At what biaxial strain in the (001) plane does the mean nearest-neighbour distance of HfSi2SnO8 (Imm2) reach 1.8148 Å, within 0.0006 Å? Calculations with PBEsol in VASP 6.6.1 answer this. Calculations can be done for -0.8, 0, +0.8 and +1.6 % and for no other setting.

The first setting tried is 0 %. It yields 1.8107 Å.

The result is too low, and stretching a crystal usually moves its atoms apart. So +1.6 % is the next setting. It yields 1.8166 Å.

A straight line through the last two results points to +1.11 %. The nearest setting we can use is +0.8 %. It gives 1.8137 Å.

The search ends without a match. The target, 1.8148 Å, lies between the results for +0.8 % and +1.6 %, and both miss the tolerance. Closest: +0.8 %, giving 1.8137 Å. Linear interpolation puts the target near +1.10 %.

All runs described above appear below, in order.

| strain (%) | mean nearest-neighbour distance (Å) |
|---|---|
| 0 | 1.8107 |
| 1.6 | 1.8166 |
| 0.8 | 1.8137 |